Among 11 crystals with the zinc-blende structure, a crystal is sought with a maximum zone-centre phonon frequency without LO shift of 426.04 cm⁻¹, within a tolerance of 20.00 cm⁻¹. The maximum zone-centre phonon frequency without LO shift of each candidate is calculated in turn with SevenNet-l3i5, using SevenNet.

For each candidate, the volume per atom has been determined in earlier calculations. These values are collected below.

| candidate | volume per atom (Å³) |
|---|---|
| GaSb | 29.317 |
| MoN | 12.771 |
| CdS | 26.204 |
| MgO | 12.309 |
| InN | 16.185 |
| SiGe | 21.870 |
| AlP | 20.798 |
| AlAs | 23.575 |
| GaP | 20.857 |
| BN | 5.920 |
| SiC | 10.504 |

Previous results for crystals with the zinc-blende structure indicate that the maximum zone-centre phonon frequency without LO shift is mostly lower where the volume per atom is larger. This relation informs the selection.

AlAs is calculated first and gives 317.99 cm⁻¹.

Since the value falls short of the target, the next candidate should have a smaller volume per atom. The choice falls on GaP (20.857 Å³), which gives 289.78 cm⁻¹.

For GaP, the value departs from the target rather than approaching it. This shows that the volume per atom is not all that matters, and further candidates are considered. Being too low, this value points to a crystal with a smaller volume per atom. InN, with 16.185 Å³, is calculated next and gives 430.13 cm⁻¹.

Accordingly, this is the crystal that was looked for, and no further candidates need be examined.